# Matching a prescribed minimum direct gap within crystals of two elements

Calculations with LDA in GPAW, carried out for one candidate at a time, are used to find which of 12 crystals of two elements has a minimum direct gap of 2.842 eV within 0.200 eV. The crystal structures were relaxed beforehand with PBEsol. For each candidate, the mean atomic mass is available in advance:

| candidate | mean atomic mass (u) |
|---|---|
| SiO2 (Ama2) | 20.03 |
| SiO2 (Fddd) | 20.03 |
| CsI (CsCl type) | 129.91 |
| RuS2 (Pnnm) | 55.06 |
| SnO2 (I4_1/amd) | 50.24 |
| MgF2 (rutile) | 20.77 |
| SnO2 (P6_222) | 50.24 |
| Si3N4 (P6_3/m) | 20.04 |
| Ga2O3 (C2/m) | 37.49 |
| Si3N4 (I-43d) | 20.04 |
| Si5Ge3 (Cm) | 44.79 |
| TiO2 (C2/m) | 26.62 |

Among crystals of two elements, a higher mean atomic mass has in earlier results mostly gone together with a smaller minimum direct gap, and the selection follows this relation.

1. The search begins with SnO2 (I4_1/amd), whose minimum direct gap comes out as 1.827 eV.
2. The value lies below the target. The search therefore moves to Ga2O3, with a lower mean atomic mass of 37.49 u, and obtains 2.236 eV.
3. This is too low, so a crystal with a lower mean atomic mass is taken next: TiO2, whose mean atomic mass is 26.62 u. It gives 2.968 eV.

This crystal thus meets the target of 2.842 eV within the tolerance and ends the search after three runs.